We look for the biaxial strain in the (001) plane that brings the volume per atom of Ge3SnTe2Se2 (Pm) to 25.319 Å³, allowing a tolerance of 0.070 Å³. The calculations use rev-vdW-DF2 in VASP 6.6.1. Calculations are available only at -3, -2, -1 and 0 %, so the answer has to be one of these settings.

A first calculation at −2 % yields 25.698 Å³. The value so far is too high. Since stretching a crystal usually gives it more volume, the next setting to try is −3 %, which gives 25.364 Å³. That is close enough to 25.319 Å³, and the search stops after two runs.